Which pressure gives the wanted mean nearest-neighbour distance for WSiSn2O8 (R3m)

Question: at which pressure does the mean nearest-neighbour distance of WSiSn2O8 (R3m) come to 1.749 Å, within 0.001 Å? I answer it with PBEsol calculations in VASP. Runs are possible at 0, 0.5, 1 and 2 GPa only.

The first run, at 0 GPa, gives 1.759 Å. Current result: too high. Because pressure usually brings the atoms closer together, the next setting is 0.5 GPa. It gives 1.757 Å. From a straight line through the last two runs: about 2.50 GPa. Next run at 2 GPa, the closest I can use. Result: 1.749 Å. That meets the target of 1.749 Å, and I end the search.

All runs described above are listed below in the order I made them.

| pressure (GPa) | mean nearest-neighbour distance (Å) |
|---|---|
| 0 | 1.759 |
| 0.5 | 1.757 |
| 2 | 1.749 |